Among 10 crystals that contain niobium, we want one with an effective electron mass of 0.237 mₑ, give or take 0.030 mₑ. The calculations use PBE in CP2K and treat one candidate per run. All structures were first relaxed with PBEsol and then used as they were.

We start from the band gap of the candidates, taken from earlier calculations and collected in the table below.

```
candidate   structure  band gap (eV)
Nb2Te2O9         Fdd2           2.84
Li4ScNbN4        P2/m           0.96
KLiNb2Se4       P-3m1           0.65
TaNb2AsO10       P4mm           0.91
K2NbSbO6         Pmm2           0.45
K3TaNbSbO9       Amm2           2.15
Li2NbBiO6        C2/m           1.89
Li2NbSbO6         R-3           2.77
TaNbAl2O8        Imm2           2.29
NbInPb2O6      P4/mmm           0.93
```

For crystals that contain niobium, earlier results suggest that the effective electron mass is mostly larger when the band gap is larger. The choice of candidates follows this trend. The search begins with TaNb2AsO10, whose effective electron mass is 0.375 mₑ. The result is above the target. We move to a crystal with a smaller band gap, KLiNb2Se4 at 0.65 eV, and obtain 0.778 mₑ. With KLiNb2Se4, the value moved away from the target instead of toward it. The band gap alone does not decide the outcome, and we continue. Since the value is too high, we pick K2NbSbO6, whose band gap is smaller at 0.45 eV. The calculation gives 0.230 mₑ. Its result is within the tolerance, so the search stops here with this crystal as the answer.